This search covers 12 crystals that contain zinc. The target minimum direct gap is 8.4 eV, within 0.2 eV. Candidates are calculated one after the other with Hartree-Fock in VASP. These calculations start from structures relaxed with another method, r2SCAN. Known mean atomic mass of the candidates:

```json
[
  {"candidate": "ZnS (zinc blende)", "mean atomic mass (u)": 48.7},
  {"candidate": "ZnCdTeSe (Pmm2)", "mean atomic mass (u)": 96.1},
  {"candidate": "ZnSnO3 (R3c)", "mean atomic mass (u)": 46.4},
  {"candidate": "Zn2CdSe3 (Imm2)", "mean atomic mass (u)": 80.0},
  {"candidate": "Zn2CdS3 (Imm2)", "mean atomic mass (u)": 56.6},
  {"candidate": "Zn3CdO4 (R-3m)", "mean atomic mass (u)": 46.6},
  {"candidate": "Zn3BeTe4 (P-43m)", "mean atomic mass (u)": 89.4},
  {"candidate": "ZnBeTe2 (P3m1)", "mean atomic mass (u)": 82.4},
  {"candidate": "MgZn3O4 (R-3m)", "mean atomic mass (u)": 35.6},
  {"candidate": "Zn2CdO3 (Imm2)", "mean atomic mass (u)": 48.5},
  {"candidate": "ZnCdTe2 (P3m1)", "mean atomic mass (u)": 108.2},
  {"candidate": "MgZnTe2 (P3m1)", "mean atomic mass (u)": 86.2}
]
```

The choice uses a trend seen before in crystals that contain zinc. Crystals of this kind with a higher mean atomic mass mostly have a smaller minimum direct gap.

Zn3CdO4 is calculated first. The minimum direct gap is 10.8 eV. Too high. So the next candidate has a higher mean atomic mass. This is Zn2CdSe3, at 80.0 u. Result: 8.3 eV. It meets the target of 8.4 eV within the tolerance. The search stops after two runs.